**Biaxial strain in the (0001) plane needed for a given minimum direct gap in WMoSe4 (P-6m2)**

The question here is at which biaxial strain in the (0001) plane the minimum direct gap of WMoSe4 (P-6m2) reaches 1.490 eV, within 0.020 eV. It is answered with rev-vdW-DF2 calculations in VASP. Calculations for this entry are available only at -2, -1, 0, +1 and +2 %.

At 0 %, the starting point, the calculation yields 1.287 eV.

Since the result is too low and one run cannot indicate the direction, +1 % is tried next, with the result 1.192 eV.

A linear estimate from the last two results puts the target near −2.1 %, so the next run is at −2 %, the closest setting available, and gives 1.499 eV.

The target of 1.490 eV is met at −2 %, where the value is 1.499 eV, after three runs in total.